We look for a crystal among 11 crystals of space group R-3m that contain oxygen with a volume per atom of 12.51 Å³, to within 0.30 Å³. Each candidate is calculated separately, using SevenNet-l3i5 in SevenNet. Each candidate's mean atomic mass is known in advance. The values are:

```
candidate   mean atomic mass (u)
GaAgO2                      52.4
InCuO2                      52.6
Ti2NO                       31.4
LaAgO2                      69.7
InAuO2                      85.9
LiBiO2                      62.0
MgO                         20.2
Li2Pd3SO8                   35.2
LaCuO2                      58.6
Mg2AlGa3O8                  29.5
InAgO2                      63.7
```

Earlier results for crystals of space group R-3m that contain oxygen show that those with a higher mean atomic mass mostly have a larger volume per atom. This guides which candidate to try next.

1. The first candidate is InCuO2, and its volume per atom comes out as 14.19 Å³.
2. The result is above the target. We move to a crystal with a lower mean atomic mass, GaAgO2 at 52.4 u, and obtain 12.55 Å³.

Its result is within the tolerance, so the search stops here with this crystal as the answer.